## Determination of the biaxial strain in the (111) plane that gave CdO (rock salt) the wanted volume per atom

The task was to find the biaxial strain in the (111) plane at which the volume per atom of CdO (rock salt) reached 13.89 Å³, within 0.02 Å³. This was determined with SevenNet-0 calculations in SevenNet. Runs were restricted to -1.5, -0.75, 0, +0.75 and +1.5 %.

The starting point was 0 %. The result was 13.68 Å³. Because stretching a crystal usually gives it more volume, and because the value so far was too low, the search continued with +0.75 %. This run gave 13.78 Å³. A straight-line estimate through the last two results gave roughly +1.58 %. Rounded to the nearest available setting, +1.5 %, this yielded 13.88 Å³. That value lay within the tolerance, and the search was closed.